To find the pressure at which TaWMo2Si8 (Cmm2) has a lattice parameter b of 7.8410 Å (within 0.0050 Å), I did a series of r2SCAN+rVV10 runs with VASP. The calculations can only be run at 0, 1.5, 3 and 6 GPa.

The first run, at 3 GPa, gave 7.8534 Å.

Because pressure usually shortens the lattice parameters, a value that is too high tells you which side of the range to search. I therefore went to 6 GPa and got 7.8262 Å.

None of the available settings gets within the tolerance. The target of 7.8410 Å sits between the results for 3 GPa and 6 GPa, adjacent settings, and the better of them is 3 GPa with 7.8534 Å. A linear interpolation suggests the target would be reached at about 4.4 GPa.